The question is which of 9 crystals of four elements has a formation energy of −2.5322 eV/atom, within 0.1000 eV/atom. I calculated the formation energy for one candidate at a time, with PBE in CP2K. The mean atomic mass is already known for each candidate. Here it is:

```
candidate    structure  mean atomic mass (u)
Al2In3Sb4As        R3m                  96.0
TaNbBi2O8           Pm                  68.3
Lu2AlGaO6           Cm                  54.3
PdPt2Mo3Si3       P3m1                  96.5
MgZr2ZnO6           R3                  36.8
Hg4Te2SeS       P4/mmm                 146.1
Cs2LaLuS4         C2/m                  88.5
BaYAg2O5        P4/mmm                  58.0
KHf2FeO6          Amm2                  54.8
```

Earlier results tell us something about crystals of four elements. When the mean atomic mass is higher, the formation energy is mostly higher too. I relied on that.

The first candidate is MgZr2ZnO6. Its formation energy comes out as −2.8161 eV/atom. Too low, so I picked KHf2FeO6, whose mean atomic mass is higher at 54.8 u. Its result is −2.5318 eV/atom. That settles it, after two runs in total.